The target is a density of 4.276 g/cm³, within 0.100 g/cm³. The candidates are 13 crystals of space group Cm that contain tin. They are calculated one after the other with r2SCAN in the unnamed code.

For guidance, here is the known mean atomic mass of each candidate:

| candidate | mean atomic mass (u) |
|---|---|
| Cu2HgSnTeSeS2 | 90 |
| GeSnPb3 | 163 |
| SiGe4Sn3 | 84 |
| GeSn2TeSe3 | 96 |
| Si3Ge4Sn2C | 62 |
| ZrHf2SnO8 | 58 |
| Sc2SiSnO7 | 32 |
| Si3Sn | 51 |
| Si5GeSnC | 43 |
| Si8Ge3Sn | 47 |
| Si6Ge2SnC3 | 39 |
| GeSnSb2Te5 | 119 |
| Al4Si2GeSnO14 | 26 |

Earlier work on crystals of space group Cm that contain tin links mean atomic mass to density. A higher mean atomic mass mostly comes with a higher density. The choice of candidates follows this. The first candidate is ZrHf2SnO8. Its density comes out at 6.851 g/cm³. The result is above the target, so we pick a crystal with a lower mean atomic mass. This is Al4Si2GeSnO14, with 26 u. It yields 4.063 g/cm³. A straight line through the two latest results hits the target at a mean atomic mass of roughly 28 u. The best match left is Sc2SiSnO7 with 32 u. Its value is 4.091 g/cm³. Too low. Next comes Si5GeSnC, whose mean atomic mass is higher at 43 u. Its result is 3.736 g/cm³. The result for Si5GeSnC moved away from the target, against the rule of thumb. So the mean atomic mass is not all that counts. The search continues. Since the result is too low, the next choice is Si3Sn, with a higher mean atomic mass of 51 u. The calculation gives 4.222 g/cm³. The result matches the target within the tolerance. The search ends with this crystal after five runs.